**Finding the biaxial strain in the (001) plane at which GaPt2Sb (Pmn2_1) reaches a target mean nearest-neighbour distance**

At which biaxial strain in the (001) plane does the mean nearest-neighbour distance of GaPt2Sb (Pmn2_1) come to 2.604 Å, within 0.002 Å? This was determined from PBEsol calculations in VASP 6.6.1. Within this study, runs can be made at -1.2, 0, +1.2 and +2.4 % and at no other setting.

A first calculation at 0 % results in 2.582 Å. At this stage the result was too low. It is known that stretching a crystal usually moves its atoms apart, so +2.4 % was chosen next, giving 2.605 Å. This lies within the tolerance, and the search for 2.604 Å ended after two runs. By interpolation between the calculated points, 2.604 Å is attained at about +2.30 %.